Among 12 films with (11-20) faces, we are looking for an ionisation energy of 5.332 eV, within 0.090 eV, calculating one candidate after another with PBEsol in VASP.

From previous calculations we know the band gap for every candidate. Here they are:

| candidate | crystal structure | film | band gap (eV) |
|---|---|---|---|
| Al3SbAs2(11-20) | P3m1 | 10.3 Å | 0.5 |
| MgZnO2(11-20) | – | 8 Å, Mg at the surface | 0.9 |
| MgZn2HgS4(11-20) | P3m1 | 5.9 Å | 2.2 |
| Mg4SiGe(11-20) | R-3m | 9.0 Å | 0.4 |
| Na2Li2TeSe(11-20) | R3m | 9.4 Å | 2.2 |
| AlInSbAs(11-20) | P3m1 | 8.7 Å | 1.2 |
| MgZnSeS(11-20) | P3m1 | 10.0 Å | 2.5 |
| AlCuTe2(11-20) | P3m1 | 8.5 Å | 1.0 |
| Al2PN(11-20) | R3m | 6.9 Å | 1.3 |
| NaSnN(11-20) | P6_3mc | 8.3 Å | 0.6 |
| MgZnTe2(11-20) | R3m | 6.6 Å | 1.8 |
| Al3In2As3P2(11-20) | R3m | 6.1 Å | 0.5 |

Previous calculations on films with (11-20) faces show a pattern: where the band gap is larger, the ionisation energy is mostly higher as well. This steers our choice. First up is MgZnO2(11-20), with an ionisation energy of 4.700 eV. The value is too low, so we went for Al2PN(11-20), which has a larger band gap of 1.3 eV. It gives 5.274 eV. This crystal meets the target of 5.332 eV, which completes the search.